The task is to find the biaxial strain in the (001) plane at which TaNb6 (I4/mmm) has a mean nearest-neighbour distance of 2.8731 Å, within 0.0010 Å, using r2SCAN calculations in VASP. The search is confined to 0, +0.8, +1.6 and +2.4 %, as these are the only settings at which runs can be made.

To begin with, a calculation at 0 % yields 2.8564 Å. It is well established that stretching a crystal usually moves its atoms apart. Given that the current value is too low, +0.8 % is the natural next choice, and it yields 2.8626 Å. A linear estimate puts the target at about +2.15 %. With +2.4 % as the closest available setting, the calculation returns 2.8754 Å. One result at +0.8 % is on one side of the target, one at +2.4 % on the other. A run at +1.6 % in between gives 2.8698 Å. Here the search comes up empty. Results for the neighbouring settings +1.6 % and +2.4 % enclose the target of 2.8731 Å, but both miss the tolerance. Closest is +2.4 %, at 2.8754 Å, and a straight line between the two results meets the target near +2.07 %.